# The shear modulus of crystals of space group C2/c: looking for a match

Using rigid-ion Morse in LAMMPS, we calculate the shear modulus of 10 crystals of space group C2/c, one at a time, until we find one at 42 GPa within 4 GPa.

Here are the values of volume per atom for the candidates, known from earlier calculations.

```
candidate	volume per atom (Å³)
MgZnSi2O6	11.1
MgTiO3	12.0
ZrSi2O6	12.6
Ba2MnO3	18.3
Sr2MnO3	16.0
SrZnSi2O6	11.7
SiGe2SnO8	9.7
Al2SiO5	8.5
SrNiSi2O6	11.7
SrCoGe2O6	13.1
```

Earlier results show that, for crystals of space group C2/c, the shear modulus is mostly lower where the volume per atom is larger. This is the rule we use to pick candidates.

The search opens with Al2SiO5, whose calculated shear modulus is 115 GPa. We are too high, which points to a crystal with a larger volume per atom. With 13.1 Å³, SrCoGe2O6 fits, and it gives 39 GPa. This is the crystal that meets the target, found after two runs.